Among 9 crystals of four elements, one is sought whose formation energy is −1.609 eV/atom, within 0.070 eV/atom. Each candidate is calculated in turn, using PBEsol in VASP.

The table below lists the volume per atom of each candidate. These values come from earlier calculations.

| candidate | structure | volume per atom (Å³) |
|---|---|---|
| NaH2ClO | Cmcm | 13.74 |
| La2TiMnO6 | Fm-3m | 11.32 |
| MgBe3HgS5 | R3m | 17.72 |
| Al2InP2N | I-4m2 | 17.63 |
| Ba2SrSn3O9 | P4/mmm | 13.83 |
| YScAl2N4 | P4mm | 10.91 |
| GaPbBiTe4 | I-4m2 | 33.34 |
| TiRe3Te4S4 | R3m | 21.49 |
| Mo2GeSnO8 | P4/mmm | 9.94 |

Among crystals of four elements, the volume per atom and the formation energy mostly rise together. So a larger volume per atom points to a higher formation energy. This guides the next choice.

The search begins with Al2InP2N, which gives −0.477 eV/atom. This lies above the target. A crystal with a smaller volume per atom is tried next: Mo2GeSnO8, at 9.94 Å³. The result is −1.636 eV/atom. The value is close enough to −1.609 eV/atom. This crystal is therefore the answer.